We search for the biaxial strain in the (100) plane that brings the Fermi velocity of MnCdCoSi (P4mm) to 4.190 ×10⁵ m/s. The tolerance is 0.010 ×10⁵ m/s. All runs use PBEsol in GPAW. The runs are limited to 0, +1.2, +2.4 and +3.6 %.

The search begins with a run at 0 %, which gives 4.216 ×10⁵ m/s.
The first run at an extreme setting gave a value that was too high. This leaves settings on one side only. We therefore try +1.2 %. The result is 4.186 ×10⁵ m/s.
The tolerance is met, so the search ends. It took two runs in total.
By interpolation, the value would be exactly 4.190 ×10⁵ m/s at about +1.04 %.